The problem is to find the pressure at which the mean nearest-neighbour distance of Mg3SbP (P3m1) reaches 2.6448 Å, within 0.0040 Å. Calculations with PBEsol in GPAW are used to answer it. Runs may be carried out at 0, 2, 4 and 6 GPa, and at no other settings.

The calculation at 0 GPa, our starting point, gives 2.6950 Å.

Because pressure usually brings the atoms closer together, a result that is too high tells us on which side of the current setting to look. The next run uses 4 GPa and yields 2.6433 Å.

This agrees with the target within the tolerance, and the search concludes.

An interpolation between the runs places the exact value 2.6448 Å at roughly 3.88 GPa.